**Searching films with (001) faces that contain oxygen for a target surface energy**

Which of 12 films with (001) faces that contain oxygen has a surface energy of 0.62 J/m², within 0.06 J/m²? The surface energy is calculated with rigid-ion Morse in LAMMPS for one candidate at a time. Listed below is the mean nearest-neighbour distance of each candidate, taken from earlier calculations.

```
candidate	crystal structure	film	mean nearest-neighbour distance (Å)
SiO2(001)	rutile	6.7 Å	1.6305
Si3GeO8(001)	Immm	9.2 Å	1.7437
BaO(001)	rock salt	16.8 Å	2.7506
Al2Si2O7(001)	C2/c	8.8 Å	1.6062
GeO2(001)	P4_2/mnm	4.4 Å	1.7450
MgSn2O5(001)	Cmcm	15.3 Å	1.9718
Al4GeO8(001)	C2/m	22.7 Å	1.7527
MgZn2O3(001)	Immm	13.5 Å	2.0515
MgSiO3(001)	C2/m	16.7 Å	1.6800
CaSnO3(001)	Pnma	11.2 Å	2.0838
ZnSnO3(001)	C2/m	12.0 Å	1.9572
Mg4Zn3O7(001)	C2/m	13.4 Å	2.0454
```

Earlier results for films with (001) faces that contain oxygen show that those with a larger mean nearest-neighbour distance mostly have a lower surface energy, which guides the choice among these candidates.

1. The first candidate is GeO2(001), and its surface energy comes out as 2.82 J/m².
2. That is too high, so a crystal with a larger mean nearest-neighbour distance comes next: BaO(001), whose mean nearest-neighbour distance is 2.7506 Å. It gives 0.58 J/m².

The crystal thus meets the target within the tolerance, and the search ended.